### Strain along [010] under uniaxial stress needed for a given density of Ni3Pt (Pmmm)

For Ni3Pt (Pmmm), the strain along [010] under uniaxial stress is adjusted until the density comes to 13.09 g/cm³, within 0.01 g/cm³. The density is calculated with PBEsol in VASP. Runs are available only at 0, +0.8, +1.6 and +2.4 %.

The first run, at 0 %, gives 13.19 g/cm³. The last result was too high. The next setting was chosen on the side indicated by a known effect. That effect is that stretching a crystal usually lowers its density. With +1.6 %, the value is 13.12 g/cm³. From a straight line through the last two runs, the target lies at about +2.29 %. At +2.4 %, the nearest setting, the result is 13.09 g/cm³. No further runs are needed. The tolerance is met.

Below is a table of all runs from this description, listed in order of execution.

```
strain (%)  density (g/cm³)
0                     13.19
1.6                   13.12
2.4                   13.09
```